The question addressed here is at which biaxial strain in its plane the maximum zone-centre phonon frequency without LO shift of HfTeS (single layer) comes to 292.7 cm⁻¹ within 0.5 cm⁻¹. Calculations with PBEsol in GPAW provide the answer. Calculations are available only at the settings -0.5, 0, +0.5 and +1 %.

A first calculation at 0 % yields 295.4 cm⁻¹. To learn which way to move from a value above the target, a second calculation is carried out at +0.5 %. It gives 292.4 cm⁻¹. The target of 292.7 cm⁻¹ is thereby met within the tolerance, and the search ends after two runs.